Which of 17 crystals that contain tungsten has a Debye temperature of 373.6 K, within 10.0 K? To find out, I calculated the Debye temperature for one candidate at a time. I used PET-OMAD-S in UPET.

The table below lists the volume per atom of each candidate. These values come from earlier calculations.

```
candidate	structure	volume per atom (Å³)
TaWGe2	R-3m	17.01
WSiGe	Cmmm	14.14
WMoSi3Ge	Amm2	13.70
NbW4	R-3m	16.03
HfW2Mo3N6	P-3m1	10.13
VWSi3Ge	Amm2	13.37
MgZnW2N4	Imm2	9.73
HfTa2W2C5	C2/m	10.87
TiW2SnS8	C2/m	19.79
WMo2	I4/mmm	15.45
ZnWPb2O6	Fm-3m	12.69
HfRuWC	P-6m2	13.56
WMoN2	Amm2	10.00
TaW6Mo	R-3m	15.86
ZrWC	P3m1	14.05
WMoSi2Ge2	Cm	14.08
HfTaWN3	P3m1	10.55
```

Among crystals that contain tungsten, a larger volume per atom mostly goes with a lower Debye temperature. This is known from earlier results. It helps us choose the next candidate.

I started with WSiGe. The calculation gives 504.1 K. The last result is above the target. So I looked for a larger volume per atom. TaWGe2 has a volume per atom of 17.01 Å³ and gives 215.6 K. The last two results define a straight line. On this line, the target lies at a volume per atom of about 15.44 Å³. The next candidate is WMo2, with 15.45 Å³. It gives 370.8 K. This crystal meets the target. No further candidates need to be checked.